Runs with PBE0 in VASP 6.6.1 determine the share of Se replaced by S at which MgZn2CdSe4 (Cm) has a band gap of 3.042 eV, within 0.040 eV. Before these calculations, a relaxation with PBEsol fixed the crystal structures. Runs are possible at 0, 25, 50, 75 and 100 % only.

A first run at 25 % returns 3.139 eV. Too high so far. Since one run cannot show the direction, the search tries 0 % next, which gives 3.024 eV. This lies within the tolerance, so the search stops here. An interpolation between the runs puts the exact value of 3.042 eV near 3.9 %.